Search over strain along [11-20] under uniaxial stress for a target minimum direct gap of MgGeN2 (R-3m)

Runs with HSE06@PBE in GPAW 26.7.0 were carried out on MgGeN2 (R-3m) to find the strain along [11-20] under uniaxial stress that gives a minimum direct gap of 4.08 eV, within 0.01 eV. The structures used here had been relaxed beforehand with PBEsol. For this question, results can be obtained at -1, -0.5, 0, +0.5 and +1 % only.

A first run was made at 0 %, giving 4.11 eV. A second run at +0.5 % was needed, because the value was too high and one run alone gives no direction. It yielded 4.09 eV. This agrees with the target of 4.08 eV within the tolerance. The search is therefore completed, after two runs.